Which of 9 crystals of space group P4/mmm reaches a Grüneisen parameter of 1.664, to within 0.020? Candidates are calculated in turn with PBEsol in Quantum ESPRESSO. Earlier calculations provide the bulk modulus of all candidates, as summarized below.

| candidate | bulk modulus (GPa) |
|---|---|
| ScAlN2 | 227 |
| Cs2HF | 17 |
| NiIrSi4 | 181 |
| K2PtCl4 | 15 |
| Ba2SeS | 43 |
| Na4SeS | 27 |
| TiGa | 129 |
| SrCaTe2 | 38 |
| CaPbSe2 | 54 |

Earlier results for crystals of space group P4/mmm show that those with a higher bulk modulus mostly have a larger Grüneisen parameter, and this guides the choice of candidates. Ba2SeS comes first and gives 1.511. A value that is too low calls for a higher bulk modulus, so TiGa, whose bulk modulus is 129 GPa, is calculated next, giving 1.647. This is the crystal sought, and the search ends.